Goal: among 10 crystals that contain hafnium, find one with a density of 6.899 g/cm³ within 0.200 g/cm³. Each candidate is calculated in turn with PBEsol using GPAW. For guidance, the known mean atomic mass of each candidate appears in the following table.

\begin{tabular}{lrr}
\hline
candidate & structure & mean atomic mass (u) \\
\hline
HfMoSiC & R3m & 79 \\
Hf5GaSn3 & P6\_3/mcm & 146 \\
HfSnN2F2 & P-4m2 & 61 \\
BaSrZrHfO6 & Pmmm & 59 \\
HfCo6Ge6 & P6/mmm & 74 \\
HfAu & CsCl type & 188 \\
Ce2HfO6 & P-3m1 & 62 \\
Zr2HfGeO8 & Amm2 & 47 \\
Zr2HfTiO8 & P-42m & 45 \\
HfCoSi & half-Heusler & 89 \\
\hline
\end{tabular}

The choice is guided by earlier results for crystals that contain hafnium: where the mean atomic mass is higher, the density is mostly higher too. The first candidate is Zr2HfGeO8, and its density comes out as 7.195 g/cm³. With the value too high, Zr2HfTiO8 is tried next for its lower mean atomic mass of 45 u. Result: 6.957 g/cm³. This crystal is the one sought, matching 6.899 g/cm³. The search ends after two runs.